**K2PtC2 (P-3m1): setting minimum direct gap by biaxial strain in the (0001) plane**

At which biaxial strain in the (0001) plane does K2PtC2 (P-3m1) reach a minimum direct gap of 2.486 eV, within 0.007 eV? Runs with GLLB-SC in GPAW answer this. Geometry came from a prior PBE relaxation. The available settings are -2, -1, 0, +1 and +2 %, and no others can be run.

Run 1: 0 %, result 2.466 eV.

The value is below target. To find the direction, a second run at +2 % gives 2.392 eV.

The last two runs put the target at about -0.5 % on a straight line. The closest setting, -1 %, gives 2.503 eV.

No setting meets the target. -1 % and 0 % are neighbours, and 2.486 eV lies between their results, but neither result is within tolerance. The closest is -1 % at 2.503 eV. A straight line between the two results reaches 2.486 eV at about -0.5 %.